A search of crystals that contain nickel by basal-plane product of resistivity and mean free path

Among 13 crystals that contain nickel, I searched for one with a basal-plane product of resistivity and mean free path of 12.003 ×10⁻¹⁶ Ω m², within 0.300 ×10⁻¹⁶ Ω m². The calculations used PBE in VASP 6.6.1, one candidate per run.

Earlier calculations give the volume per atom of each candidate. Here they are:

| candidate | volume per atom (Å³) |
|---|---|
| NiCu2Pt (P3m1) | 12.936 |
| CoNi2Pt (R-3m) | 12.400 |
| NiPdGe (P3m1) | 14.224 |
| LaNi2Si2 (I4/mmm) | 16.435 |
| Co2NiIr (P3m1) | 12.131 |
| Co2NiPt (P4/mmm) | 12.220 |
| LuNi2Si2 (I4/mmm) | 14.613 |
| NiCuSn (I4/mmm) | 15.165 |
| Co2NiRu (P-6m2) | 11.762 |
| ZnNiCu2 (P4/mmm) | 12.054 |
| MnFe2Ni (P3m1) | 10.727 |
| NiRhRu2 (P3m1) | 13.258 |
| NiCuIr2 (P-6m2) | 13.318 |

I went by a trend seen in earlier results for crystals that contain nickel. Those with a larger volume per atom mostly have a larger basal-plane product of resistivity and mean free path.

The search began with NiRhRu2. That gives 5.418 ×10⁻¹⁶ Ω m². This falls short. LaNi2Si2 has a larger volume per atom, 16.435 Å³, so I tried it next. It gives 12.683 ×10⁻¹⁶ Ω m². Too high, so I picked LuNi2Si2, whose volume per atom is smaller at 14.613 Å³. Its result is 11.815 ×10⁻¹⁶ Ω m². So this is the crystal that meets 12.003 ×10⁻¹⁶ Ω m².